Which of the 14 crystals of space group C2 has a band gap of 4.347 eV? A result within 0.200 eV is accepted, and the band gap is obtained for each candidate separately from r2SCAN calculations in VASP 6.6.1. The calculations were performed on structures previously relaxed with PBEsol.

The search is guided by the mean atomic mass, which is known for each candidate and given in the table below.

| candidate | mean atomic mass (u) |
|---|---|
| In5Sb2AsN2 | 92.1 |
| CsRbSnI3Br3 | 106.4 |
| YScSi2O7 | 27.5 |
| ZrRuSi2Ge2 | 65.6 |
| SiO2 | 20.0 |
| YInSi2O7 | 33.8 |
| KLiNb2O6 | 32.8 |
| Cd2Si2Sb3P | 84.7 |
| Si3SnO8 | 27.6 |
| Ti4Si7Ge | 38.4 |
| Si2Se3S | 54.2 |
| ZrHfSi3Ge | 71.1 |
| ZrNiSi2Ge2 | 58.6 |
| Nb2Pb3O8 | 72.0 |

The selection is guided by earlier results for crystals of space group C2, in which a higher mean atomic mass mostly accompanies a smaller band gap.

1. The search is begun with KLiNb2O6, for which 4.060 eV is obtained.
2. Since the result falls short of the target, the next candidate should have a lower mean atomic mass. Si3SnO8 is chosen (27.6 u), and 4.159 eV is obtained.

The search is concluded here, as this crystal gives the required value.